Share of Te replaced by S as a control parameter for the density of PbTe (rock salt)

The aim here is to find the share of Te replaced by S at which the density of PbTe (rock salt) equals 8.33 g/cm³ to within 0.03 g/cm³. The calculations use PBEsol as implemented in Quantum ESPRESSO 7.5. Calculations are available only at 0, 25, 50, 75 and 100 %.

A first calculation at 100 % yields 7.73 g/cm³. A value that is too low at the extreme setting of the range leaves only one direction open. The search continued with 50 % and obtained 8.02 g/cm³.

This moved toward the target without reaching it. Continuing in the same direction to 25 % gives 8.18 g/cm³. A straight line through the last two runs reaches the target at about 2 %. The nearest available setting is 0 %, which gives 8.35 g/cm³. This satisfies the tolerance around the target 8.33 g/cm³, and the search concludes after four runs.